### A target density of states near the Fermi level among crystals that contain copper

Search among 9 crystals that contain copper for one with a density of states near the Fermi level of 0.184 states/eV per atom, with a tolerance of 0.010 states/eV per atom. The density of states near the Fermi level of each candidate is calculated in turn, with HSE12 in the unnamed code.

Previous calculations give these mean nearest-neighbour distances for the candidates.

| candidate | mean nearest-neighbour distance (Å) |
|---|---|
| Cu8W (I4/mmm) | 2.511 |
| AlCu7 (I4/mmm) | 2.569 |
| InNi2Cu (I4/mmm) | 2.585 |
| TiCu4Ag (F-43m) | 2.565 |
| TiCu4Ir (F-43m) | 2.505 |
| TiCu4Pt (F-43m) | 2.517 |
| TiAlCu2 (P4/mmm) | 2.596 |
| TiCu4Ru (F-43m) | 2.511 |
| InCuPd2 (I4/mmm) | 2.736 |

For crystals that contain copper, past results show a larger mean nearest-neighbour distance usually together with a lower density of states near the Fermi level. Candidates are picked accordingly. A first calculation on TiCu4Ir returns 0.616 states/eV per atom. The result lies above the target, so the search moves to a larger mean nearest-neighbour distance. InCuPd2, at 2.736 Å, gives 0.192 states/eV per atom. Found it. This crystal meets the tolerance after two runs.